What biaxial strain in its plane gives Sb2Te3 (single layer) the electron affinity we want?

We want the biaxial strain in its plane at which Sb2Te3 (single layer) has an electron affinity of 4.6 eV, to within 0.1 eV, and we find it with PBE calculations in CP2K 2026.2. Runs are possible at -3, -1.5, 0, +1.5 and +3 %, and at no other settings.

The search opens at 0 %, with a result of 4.4 eV. It is too low so far, but one run alone cannot tell us which way to move. A second run at +1.5 % gives 4.7 eV. This meets the target of 4.6 eV within the tolerance, so no further runs are needed. In all, the search took two runs.